For LaRu2 (cubic Laves), we ask which share of Ru replaced by Al gives a formation energy of −0.3911 eV/atom, with a tolerance of 0.0300 eV/atom, and answer it with PBE runs in VASP. Runs can be performed at 0, 25, 50, 75 and 100 %, but not at any intermediate setting.

At 25 %, the first result is −0.3046 eV/atom.
Too high so far. To see which way to move, we add a run at 75 %, giving −0.4686 eV/atom.
A straight line through the last two runs reaches the target at about 51 %. The nearest available setting, 50 %, gives −0.4409 eV/atom.
The search ends without a match. Results for 25 % and 50 %, two adjacent settings, enclose −0.3911 eV/atom but both miss the tolerance. We report 50 %, at −0.4409 eV/atom, as the closest, and estimate from a straight line that the target would be reached at about 41 %.